We search for the share of Si replaced by Al at which the lattice parameter a of Ni3IrSi4 (Pm) reaches 5.31 Å within 0.02 Å, computing each run with PBEsol in the unnamed code. Runs are possible only at 0, 6.25, 12.5 and 25 %, and the search therefore stays within this set.

We start at 25 % and obtain 5.56 Å. The value from the first run is too high. That run used an extreme setting, so the search moves to the one side left open and tries 6.25 %. The result is 5.22 Å.

A straight line through the last two runs reaches the target at about 11.2 %. The nearest available setting is 12.5 %, and it gives 5.30 Å. This lies within the tolerance, and the search ends after three runs.